# Band gap of ScGaIn2N4 (I-4) and the biaxial strain in the (100) plane required for a given value

Which biaxial strain in the (100) plane gives ScGaIn2N4 (I-4) a band gap of 1.374 eV, to a tolerance of 0.008 eV? Runs with PBEsol in VASP settle the question. Calculations are available at the following settings only: 0, +0.8, +1.6 and +2.4 %.

The first calculation, at 0 %, yields 1.542 eV. At the extreme setting used first, the value was too high. This leaves only the settings on one side to be tried. The run at +1.6 % gives 1.431 eV.

Linear estimation from the last two runs suggests +2.42 %. Taking the nearest available setting, +2.4 %, one obtains 1.374 eV. The search concludes at +2.4 %, where the value of 1.374 eV satisfies the target of 1.374 eV, after three runs.